The biaxial strain in the (001) plane is sought at which ZnCd2HgS4 (Pm) has a strain normal to the plane of −1.583 %, to within 0.400 %. The strain normal to the plane is calculated with SevenNet-l3i5+D3(BJ) using SevenNet. Runs can be performed at -3, -1.5, +1.5 and +3 %, and at no other setting.

Starting at −1.5 %, the calculation returns 1.782 %. It is known that a crystal that is stretched in a plane usually gets thinner across it. As the value was too high, the search moved to +1.5 %, and the result was −1.777 %.

The result agrees with the target of −1.583 % within the tolerance, so no further runs were made. An interpolation between runs places exactly −1.583 % at about +1.34 %.